YTaO4 (P2/c): search over strain along [001] under uniaxial stress for a target volume per atom

The question was at which strain along [001] under uniaxial stress the volume per atom of YTaO4 (P2/c) came to 12.14 Å³, within 0.01 Å³. This was answered by PBEsol calculations in VASP. The runs were limited to -2, -1, 0, +1 and +2 %. No other settings were possible.

The series began at 0 %, with a result of 12.11 Å³. Since the value was too low and stretching a crystal usually gives it more volume, the setting was moved to +2 %. That run gave 12.20 Å³. A linear estimate placed the target at about +0.7 %. The run was made at +1 % instead, as the nearest possible setting, and gave 12.16 Å³. Between the neighbouring settings 0 % and +1 % the result crossed the target, 12.14 Å³, but neither run landed within the tolerance. Best result: +1 %, giving 12.16 Å³. A straight-line estimate placed the target near +0.6 %.